Target maximum atomic spin moment among films that contain nickel

We search 9 films that contain nickel for a maximum atomic spin moment of 1.88 μB within 0.10 μB. The maximum atomic spin moment of each candidate is calculated separately with PBEsol in Quantum ESPRESSO.

We list the density of states near the Fermi level of the candidates in the table below. The values are taken from earlier calculations.

| candidate | crystal structure | film | DOS within 0.2 eV of the Fermi level (states/eV per atom) |
|---|---|---|---|
| Mn2NiSi(100) | I-4m2 | 3.6 Å | 1.2 |
| FeNi(100) | P4/nmm | 6.1 Å | 1.1 |
| NiPt(10-10) | R-3m | 3.9 Å | 1.8 |
| MnNiTe2(10-10) | P-3m1 | 6.9 Å | 0.6 |
| NiPt2(0001) | CdI2 type | 12.9 Å | 1.5 |
| Fe3CoNiPt(110) | P4mm | 3.7 Å | 0.9 |
| CoNi(11-20) | R-3m | 6.1 Å | 1.3 |
| MnNiSb(110) | half-Heusler | 6.2 Å | 0.4 |
| CoNiCu(100) | C2/m | 6.1 Å | 1.5 |

Among films that contain nickel, a higher density of states near the Fermi level mostly goes with a smaller maximum atomic spin moment. This is known from earlier results. We use it to choose the next candidate.

Candidate 1 is NiPt2(0001). Its maximum atomic spin moment is 0.96 μB. Too low a result calls for a lower density of states near the Fermi level. The candidate FeNi(100), at 1.1 states/eV per atom, gives 2.84 μB. Drawing a straight line through the last two results gives a density of states near the Fermi level near 1.3 states/eV per atom. CoNi(11-20), with a density of states near the Fermi level of 1.3 states/eV per atom, is the nearest candidate left and yields 1.94 μB. This crystal is the one that was sought. Its value matches the target of 1.88 μB within the tolerance.